# Which of the films that contain sulfur has the wanted electron affinity

Among 11 films that contain sulfur, one is wanted with an electron affinity of 2.707 eV, give or take 0.100 eV. The electron affinity comes from revTPSS calculations in VASP 6.6.1, run for one candidate at a time. Before these calculations, all structures had been relaxed with r2SCAN.

From earlier calculations, the candidates have the following values of band gap.

```json
[
  {"candidate": "SrS(001)", "crystal structure": "rock salt", "film": "17.9 Å", "band gap (eV)": 2.534},
  {"candidate": "Pb5SeS4(100)", "crystal structure": "C2/m", "film": "12.3 Å", "band gap (eV)": 1.078},
  {"candidate": "BPS4(100)", "crystal structure": "I-4", "film": "13.2 Å", "band gap (eV)": 2.323},
  {"candidate": "PbS(001)", "crystal structure": "rock salt", "film": "6.0 Å", "band gap (eV)": 1.837},
  {"candidate": "CsCSN(100)", "crystal structure": "Pnma", "film": "11.9 Å", "band gap (eV)": 4.516},
  {"candidate": "CdHgS2(110)", "crystal structure": "Pmn2_1", "film": "14.6 Å", "band gap (eV)": 1.025},
  {"candidate": "TiSnS4(110)", "crystal structure": "Imma", "film": "5.0 Å", "band gap (eV)": 1.027},
  {"candidate": "Cd3Se2S(010)", "crystal structure": "Cmc2_1", "film": "11.0 Å", "band gap (eV)": 1.425},
  {"candidate": "Cd2SeS(100)", "crystal structure": "Pmn2_1", "film": "4.3 Å", "band gap (eV)": 2.196},
  {"candidate": "PbSO3(010)", "crystal structure": "P2_1/m", "film": "5.3 Å", "band gap (eV)": 3.558},
  {"candidate": "Pb3Se2S(001)", "crystal structure": "Immm", "film": "12.8 Å", "band gap (eV)": 1.030}
]
```

Among films that contain sulfur, a larger band gap has mostly gone with a smaller electron affinity in earlier results. That is a useful guide for picking the next candidate. The search starts with Cd2SeS(100), which gives 3.693 eV. That is above the target. Next comes PbSO3(010), with a larger band gap of 3.558 eV, and it gives 2.614 eV. This is the crystal that was being looked for, so the search ends here.